## Pb2TeSe (R-3m): reaching a target volume per atom by varying the pressure

We want to find the pressure at which the volume per atom of Pb2TeSe (R-3m) reaches 29.62 Å³, within 0.06 Å³. To answer this, we run PBEsol calculations in Quantum ESPRESSO 7.5. Keep in mind that runs are possible at 0, 0.5, 1 and 2 GPa and at no other settings.

A first run at 0 GPa gives a value of 30.71 Å³.

We know that pressure lowers the volume per atom. With the current value too high, this points to 0.5 GPa as the next setting, and the run there gives 30.41 Å³.

A linear estimate from the last two runs points to about 1.82 GPa. The nearest setting we can use is 2 GPa, and it gives 29.58 Å³.

This is within the tolerance, so the search ends here.

The table below lists all the runs described above, in the order in which they were carried out.

```
pressure (GPa),volume per atom (Å³)
0,30.71
0.5,30.41
2,29.58
```